### Dependence of the minimum direct gap of AlGa2InO6 (R3) on pressure

For AlGa2InO6 (R3), we seek the pressure giving a minimum direct gap of 2.935 eV, with a tolerance of 0.010 eV, from PBEsol calculations carried out in Quantum ESPRESSO. Calculations are available only at 0, 2, 4 and 6 GPa.

We begin at 0 GPa, which gives 2.717 eV.

Starting from an extreme setting, the first run fell short of the target. With one side of the range excluded, 4 GPa was chosen next and gave 2.869 eV.

The linear estimate from the last two runs places the target near 5.7 GPa. We run at 6 GPa, the closest available setting, and obtain 2.940 eV.

This result lies within the tolerance, which ends the search after three runs.